### Finding the share of Zn replaced by Mg at which Zn3SiO5 (P4/nmm) reaches a target band gap

The share of Zn replaced by Mg is sought at which the band gap of Zn3SiO5 (P4/nmm) reaches 3.860 eV, within 0.100 eV. This is answered by calculations with PBE in VASP. Calculations can be carried out at 0, 33.3, 66.7, 83.3 and 100 %, and at no other settings.

A first run at 66.7 % gives 2.407 eV. The value is too low. Which way to go cannot be told from one run. A second run at 0 % gives 1.740 eV. That step led away from the target. The next run is made at 83.3 %, giving 3.098 eV. The last step went the right way, but not far enough. So 100 % is tried, further on. It gives 3.808 eV. The result is close enough to 3.860 eV, and the search is complete.